Which of 11 films that contain lithium has an electron affinity of 2.93 eV, within 0.10 eV? The electron affinity is calculated for one candidate at a time with PBEsol in GPAW. Earlier calculations give the following band gaps for the candidates.

| candidate | crystal structure | film | band gap (eV) |
|---|---|---|---|
| Li4PCl(11-20) | R-3m | 6.3 Å | 1.196 |
| RbLiS(100) | P4/nmm | 6.5 Å | 2.016 |
| LiBr(10-10) | wurtzite | 3.6 Å | 5.341 |
| LiMgN(001) | Pnma | 10.0 Å | 0.459 |
| LiAgCl2(10-10) | R-3m | 6.5 Å | 1.262 |
| Rb2LiRhCl6(10-10) | P-3m1 | 11.9 Å | 1.678 |
| LiZnSnAs2(11-20) | – | 8 Å, Zn at the surface | 0.189 |
| Li3Ag2I5(110) | – | 10 Å, Ag at the surface | 1.704 |
| Li3Sb(110) | Fm-3m | 9.2 Å | 0.871 |
| Li2S(111) | antifluorite | 13.1 Å | 3.485 |
| LiSbBr2F2(100) | Pmn2_1 | 7.8 Å | 3.110 |

For films that contain lithium, earlier results indicate that the electron affinity mostly falls as the band gap rises: a larger band gap usually means a smaller electron affinity. This informs the selection.

The first candidate, Li4PCl(11-20), gives an electron affinity of 2.81 eV. To raise the result, Li3Sb(110), with a smaller band gap of 0.871 eV, is calculated next: 2.92 eV. The search ends here, as this crystal fulfils the requirement.